# A worked search through crystals that contain germanium for a given band gap

Here it is shown how one of 9 crystals that contain germanium can be found with a band gap within 0.20 eV of 3.18 eV. Each calculation is made with LDA in ABINIT and covers a single candidate. The structures were not relaxed in these calculations. They had already been relaxed with r2SCAN.

Before the search is started, the mean atomic mass is known for every candidate, as shown below.

```
candidate,structure,mean atomic mass (u)
SiGeSn2Se4S4,C2,65.19
Mg2GeSnO6,R3,33.59
Ni2Ru5Si2Ge2,P3m1,74.92
Li4GeCO6,C2,17.37
GeTe,R3m,100.11
SiGeO4,P321,27.45
CsGeBr3,cubic perovskite,89.05
HfGe2SnO8,P2,47.54
Si3Ge3PbC,P3m1,65.17
```

For crystals that contain germanium, the mean atomic mass and the band gap have mostly moved in opposite directions in earlier results: a higher mean atomic mass went with a smaller band gap. The next candidate is chosen on this basis.

To begin with, the band gap of GeTe is calculated. It is 0.50 eV. A lower mean atomic mass should bring the value up, so HfGe2SnO8 is chosen, with 47.54 u. Its result is 2.31 eV. From the last two results, a straight line suggests a mean atomic mass of about 22.27 u. The candidate closest to this is Li4GeCO6, with 17.37 u, and a value of 4.19 eV is found. If a straight line is drawn through the last two results, the target is expected at a mean atomic mass of about 33.58 u. The closest candidate left is Mg2GeSnO6 (33.59 u), for which 3.24 eV is obtained. The target, 3.18 eV, is met within the tolerance, so the search ends with this crystal after four runs.